Finding the strain along [110] under uniaxial stress that gives SrZrO3 (I4/mcm) a target minimum direct gap

A minimum direct gap of 3.650 eV, within 0.006 eV, is targeted for SrZrO3 (I4/mcm) by varying the strain along [110] under uniaxial stress. All runs were made in VASP with PBE. Runs can only be performed at the following settings: -3, -2, -1 and 0 %.

The initial run was done at 0 % and yields 3.721 eV.

-1 % was taken next, giving 3.705 eV. This follows because the first run, made at an extreme setting, was too high, so only settings on one side were left.

The last step went the right way but not far enough, so -2 % is tried next. It gives 3.652 eV.

The target is reached at -2 %, where 3.652 eV is obtained. This took three runs.